### Mean nearest-neighbour distance of SiGe4SnN8 (C2/m) as a function of biaxial strain in the (010) plane

The task is to find the biaxial strain in the (010) plane at which the mean nearest-neighbour distance of SiGe4SnN8 (C2/m) reaches 1.9394 Å, within 0.0020 Å. PET-OMAD-S calculations in UPET provide the answer. The available runs cover -1.2, 0, +1.2 and +2.4 % and no settings in between.

Starting at 0 %, the result is 1.9266 Å. The current result is too low, and stretching a crystal usually moves its atoms apart. The search therefore tries +2.4 % next and obtains 1.9510 Å. From the last two runs, a linear estimate gives about +1.3 %. The closest setting is +1.2 %, and it gives 1.9405 Å. That result meets the tolerance, and the search ends after three runs.